The question here is which strain along [010] under uniaxial stress brings the volume per atom of Pt8SeS7 (P1) to 17.16 Å³, with a tolerance of 0.01 Å³. The runs were done with PBEsol in VASP 6.6.1. Runs are possible only at the following settings: -1.6, -0.8, 0, +0.8 and +1.6 %.

The first run, at -0.8 %, gives 17.09 Å³. Our value is too low. It is known that stretching a crystal usually gives it more volume. Following that, we try +0.8 % and obtain 17.16 Å³. This result is close enough to 17.16 Å³, so we stop here.